# The lattice parameter a of Ge2SeS (Pmc2_1) as the share of Se replaced by Te is varied

We want to know the share of Se replaced by Te for which the lattice parameter a of Ge2SeS (Pmc2_1) comes to 3.83 Å within 0.01 Å. Calculations with rev-vdW-DF2, carried out in VASP 6.6.1, will tell us. The calculations in this exercise can only be run at the following settings: 0, 25, 50, 75 and 100 %.

Our first run is at 50 %, and it comes out at 3.87 Å. That is above the target, but one point is not enough to know in which direction to move. A second run at 100 % gives 3.96 Å. The linear estimate based on the last two runs is about 28 %. Since 25 % is the nearest setting we have, we run there and find 3.83 Å. This result is within the tolerance, which completes the search.

The runs discussed so far are summarised below, in the sequence in which they were performed.

```
share replaced (%)  a (Å)
50                   3.87
100                  3.96
25                   3.83
```